# Finding a crystal with a specified Debye temperature among crystals of space group P-6m2

The search is for a crystal among 13 crystals of space group P-6m2 whose Debye temperature is 268 K within 10 K. Calculations with SevenNet-l3i5 in SevenNet are done for one candidate at a time. Earlier calculations provide mean nearest-neighbour distance for all candidates, as summarised below.

```
candidate,mean nearest-neighbour distance (Å)
Y4Sb2S3,2.836
Sr2NiCuSb2,2.848
Co5CuRu,2.495
FeCo2Ni,2.455
NbCo6Mo,2.487
Ca2Sc2As2C,2.606
TiCo6Mo,2.491
WMo2C3,2.198
Sr2NiCuP2,2.610
NbAlMoC,2.320
Y4As2S3,2.757
VMo2C3,2.159
Sr2NiCuAs2,2.699
```

Earlier results for crystals of space group P-6m2 indicate that those with a larger mean nearest-neighbour distance mostly have a lower Debye temperature, and the choice was guided by this. A first calculation for Sr2NiCuSb2 yields 224 K. This is too low, so a crystal with a smaller mean nearest-neighbour distance is taken next: Y4As2S3, with a mean nearest-neighbour distance of 2.757 Å. It gives 263 K. This crystal is thus the one that was sought, found after two runs.